## Finding the biaxial strain in the (111) plane at which BAs (zinc blende) reaches a target strain normal to the plane

Target: a strain normal to the plane of −0.36 % (tolerance 0.04 %) for BAs (zinc blende), to be reached by adjusting the biaxial strain in the (111) plane. Method PBE, code CP2K 2026.2. The available settings are -2.4, -1.2, +1.2 and +2.4 %, and runs at any other setting are not possible.

A first calculation at +2.4 % yields −0.46 %.

Because a crystal that is stretched in a plane usually gets thinner across it, a value that is too low calls for a move toward −1.2 %. That run gives 0.25 %.

Next is +1.2 %, between −1.2 % and +2.4 %, whose results enclose the target. It gives −0.24 %.

The search ends without a match. Interpolating linearly between +1.2 % and +2.4 % puts −0.36 % near +1.9 %, but no available setting lies there. +2.4 % comes closest, at −0.46 %.